### Which of the crystals of space group R-3m that contain cobalt has the wanted maximum atomic spin moment

This search covers 10 crystals of space group R-3m that contain cobalt. The target is a maximum atomic spin moment of 0.5 μB, within 0.1 μB, and each candidate gets its own LDA run in Quantum ESPRESSO. Geometries were taken from an earlier relaxation with PBEsol. We already have the density of states near the Fermi level of every candidate from earlier calculations. The table shows them.

```
candidate  DOS within 0.2 eV of the Fermi level (states/eV per atom)
Fe2CoNi                                                         1.41
CoNi                                                            1.08
FeCo                                                            1.52
AlCo                                                            0.97
CoIr                                                            1.38
Al3Co                                                           0.54
CoNi2Pt                                                         1.22
Co2Ni2Pd                                                        1.23
CoCu                                                            1.02
CoCu3                                                           0.70
```

In crystals of space group R-3m that contain cobalt, a larger maximum atomic spin moment mostly goes with a higher density of states near the Fermi level, according to earlier results. This guides the search. First candidate: CoCu3, with 1.5 μB. The value is above the target. We move to a lower density of states near the Fermi level and try Al3Co (0.54 states/eV per atom), which gives 0.4 μB. That matches 0.5 μB. The search ends after two runs.